The task is to pick out, among 9 tin-doped crystals, one with a change in volume per atom of 2.0 %, within 0.1 %. Each candidate is calculated in turn with MACE-MPA-0+D3(BJ) in MACE 0.3.16. What earlier calculations tell us about the distance to the site's neighbours of the candidates is summarised in this table.

```
candidate,crystal structure,defect,mean distance to neighbours (Å)
Sc2GaInO6,R3,"Sn-doped, cell of 40 atoms",2.0905
AlGa2SbP2,P3m1,"Sn-doped, cell of 24 atoms",2.5810
GaAs,zinc blende,"Sn-doped, cell of 32 atoms",2.6160
Bi2Sb2Te3S3,R3m,"Sn-doped, cell of 30 atoms",2.8475
GaIn2Se3,P1,"Sn-doped, cell of 36 atoms",2.6540
GaS,P6_3/mmc,"Sn-doped, cell of 32 atoms",2.5061
AlBPN,P3m1,"Sn-doped, cell of 36 atoms",2.1226
AlGaInAs3,P3m1,"Sn-doped, cell of 24 atoms",2.6490
BiI,C2/m,"Sn-doped, cell of 24 atoms",3.0702
```

In earlier calculations on tin-doped crystals, a larger distance to the site's neighbours has mostly been accompanied by a smaller change in volume per atom, which gives the search a sensible direction. To start with, Sn-doped GaS is calculated and gives 1.2 %. That is too low, so the next candidate should have a smaller distance to the site's neighbours: Sn-doped AlBPN, with 2.1226 Å. It gives 2.0 %. That falls inside the tolerance, so this is the crystal the search set out to find.